We search for the biaxial strain in the (010) plane that brings the in-plane stress of LaCuTeS (P2_1/c) to −0.873 GPa within 0.200 GPa, using PBEsol in VASP 6.6.1. The setup permits calculations at -1.5, -0.75, +0.75 and +1.5 % and at no other settings.

The first run, at +0.75 %, gives 0.889 GPa. The current result is too high, and more stretching needs more tensile stress. The search therefore tries −0.75 % next and obtains −0.947 GPa. That meets the target of −0.873 GPa within the tolerance, and the search stops.